## Finding the biaxial strain in the (0001) plane that gives Ti3SiC2 (P6_3/mmc) a wanted strain normal to the plane

Using CHGNet 0.3.0 in the chgnet package, we calculate the strain normal to the plane of Ti3SiC2 (P6_3/mmc) at several values of the biaxial strain in the (0001) plane until it reaches 3.30 %, within 0.30 %. Here the available settings are -3, -1.5, +1.5 and +3 %, and results exist for no others.

The first run, at −1.5 %, gives 1.58 %. As the value we have is too low, we use the fact that a crystal that is stretched in a plane usually gets thinner across it to decide where to go next. This points to −3 %, for which the calculation gives 3.10 %. The result agrees with 3.30 % to within the tolerance, and no further runs are needed.